### Finding the strain along [0001] under uniaxial stress that gives MgSiSbN (P3m1) a chosen density

For MgSiSbN (P3m1), we search for the strain along [0001] under uniaxial stress that brings the density to 3.934 g/cm³, accepting any result within 0.006 g/cm³. All runs use PBEsol in Quantum ESPRESSO 7.5. Runs are available at -2, -1, 0, +1 and +2 % and at no other settings.

The first run, at 0 %, gives 3.995 g/cm³. The value obtained so far is too high. Since stretching a crystal usually lowers its density, the next run uses +1 %, which gives 3.966 g/cm³. At +2 %, the available setting closest to the linear estimate of +2.1 % from the last two runs, the result is 3.938 g/cm³. The result is close enough to the target of 3.934 g/cm³, and no further runs are needed.